Which of 9 crystals that contain lithium has a transverse speed of sound of 2.203 km/s, within 0.030 km/s? The transverse speed of sound is calculated with PET-OMAD-S in UPET, one candidate at a time. Here is the volume per atom for each candidate, taken from earlier calculations.

```
candidate     structure  volume per atom (Å³)
LiIn2Ir         Heusler                16.744
Li6ZnCu           P-6m2                15.564
Li2CuPS4            I-4                18.219
Li2VCuS4          P-42m                23.015
Li7Mg             P-6m2                20.179
LiIO3              P6_3                12.625
Li4AlAgSn2         C2/m                18.984
Li2YSbTe2Se2       P2/m                25.168
Li2TiWO6             R3                 9.947
```

Among crystals that contain lithium, a larger volume per atom has mostly gone with a lower transverse speed of sound in earlier results. That is used here to pick candidates.

First up is LiIO3, which gives 2.515 km/s. Too high, so the next pick has a larger volume per atom. That is Li6ZnCu, at 15.564 Å³, and it comes out at 2.192 km/s. That is a match, which ends the search after two runs.